The question is at which biaxial strain in the (110) plane the phonon-limited electron mobility at 300 K in the strained plane of Ge (diamond) comes to 2758.6 cm²/(V s) to within 40.0 cm²/(V s). It is answered by calculations with PBEsol in Quantum ESPRESSO. Mobilities combine HSE06 bands (VASP) with GGA electron–phonon couplings (Quantum ESPRESSO). Calculations can be carried out at the following settings only: -3, -2, -1 and 0 %.

The first run is made at 0 % and gives 3291.7 cm²/(V s). The first run used an end setting of the range and its result was too high, so only settings on one side remain. The next is −2 %, which gives 2776.2 cm²/(V s). That lies within the tolerance, and no further runs are needed.